### Target volume per atom for Al4CO4 (Cmc2_1): search over share of Al replaced by Ga

This search targets a volume per atom of 12.444 Å³, within 0.060 Å³, for Al4CO4 (Cmc2_1), varying the share of Al replaced by Ga. All runs use PBEsol in VASP 6.6.1. Runs can be performed at 0, 37.5, 50, 87.5 and 100 %, and at no other setting.

Starting at 87.5 %, the calculation returns 13.513 Å³. The value is too high. One run does not indicate the direction, so a second run follows at 50 %, giving 13.013 Å³. Linear estimation from the last two runs places the target near 7 %. The closest available setting, 0 %, gives 12.485 Å³. The deviation from the target is within the tolerance. The search therefore ends.